**Required pressure for a given volume per atom of Zr (hcp)**

The question is at which pressure the volume per atom of Zr (hcp) reaches 22.509 Å³, within 0.080 Å³. I answer it with EAM calculations in LAMMPS. Runs are available only at 0, 2, 4 and 8 GPa.

My first setting was 2 GPa, which gives 22.948 Å³. Status: the value is too high. From physics, pressure lowers the volume per atom. I therefore ran 4 GPa next, which returned 22.542 Å³. That is within tolerance, so I stopped there.